The question addressed here is which pressure brings the band gap of Si2GeSnO8 (Pm) to 4.53 eV, to within 0.02 eV, and it is answered by a series of G0W0@PBE calculations with VASP 6.6.1. The geometries entering the calculations had been obtained earlier by relaxation with PBE. Runs are available at 0, 2.5, 5 and 7.5 GPa and at no other setting.

The search opens with a run at 5 GPa, which gives 4.37 eV.

Since the value is too low and a single point cannot indicate which way to proceed, a second run at 7.5 GPa follows. It gives 4.53 eV. This lies within the tolerance around the target of 4.53 eV, so the search ends here after two runs.